### Screening crystals of two elements for a target mean nearest-neighbour distance

Which of these 12 crystals of two elements has a mean nearest-neighbour distance of 2.543 Å, within 0.040 Å? The mean nearest-neighbour distance is calculated with PET-MAD-S 1.6+D3(BJ) in UPET, one candidate at a time.

The mean atomic mass of each candidate is already known and listed below.

| candidate | mean atomic mass (u) |
|---|---|
| RbH (rock salt) | 43.24 |
| CuCl (wurtzite) | 49.50 |
| In2O3 (Fdd2) | 55.53 |
| HfS2 (R-3m) | 80.87 |
| CaSe (rock salt) | 59.52 |
| NbO2 (I4_1/a) | 41.63 |
| ZnS (wurtzite) | 48.72 |
| RbN3 (P4/mmm) | 31.87 |
| BiI3 (P-31m) | 147.42 |
| ZnS (zinc blende) | 48.72 |
| AgCl (rock salt) | 71.66 |
| AlSb (zinc blende) | 74.37 |

Earlier results for crystals of two elements show that those with a higher mean atomic mass mostly have a larger mean nearest-neighbour distance, which helps guide the choice.

A first calculation for In2O3 yields a mean nearest-neighbour distance of 2.109 Å.

Too low. Moving to a higher mean atomic mass, the next choice is HfS2 (80.87 u), which yields 2.541 Å.

That is close enough to 2.543 Å, which makes this the crystal the search was after.